Which of 11 crystals of space group P4mm has a maximum zone-centre phonon frequency without LO shift of 274.4 cm⁻¹, within 30.0 cm⁻¹? Calculations with PET-MAD-S 1.6 in UPET, one candidate at a time, can find out. Previous calculations supply the volume per atom for all of the candidates, collected here.

| candidate | volume per atom (Å³) |
|---|---|
| CsTi2PC | 24.40 |
| Ti2TaWN2 | 12.24 |
| SnPbCl2F2 | 20.03 |
| LaYPt4Pb4 | 24.58 |
| BaTiO3 | 12.94 |
| W3MoO12 | 13.99 |
| Na2Ag2TeSe | 23.75 |
| Zr2Ge2PF | 17.00 |
| Ba2Zr2N3F3 | 16.68 |
| Tl2BrCl | 30.22 |
| AlPt2Ir2As | 15.57 |

Among crystals of space group P4mm, a larger volume per atom has mostly gone together with a lower maximum zone-centre phonon frequency without LO shift in earlier results, and that pattern guides the search.

The first candidate is AlPt2Ir2As, and its maximum zone-centre phonon frequency without LO shift comes out as 459.0 cm⁻¹.

Since the value is above the target, SnPbCl2F2 follows, its volume per atom of 20.03 Å³ being larger. It returns 287.2 cm⁻¹.

That matches the target of 274.4 cm⁻¹, so this crystal is the one sought.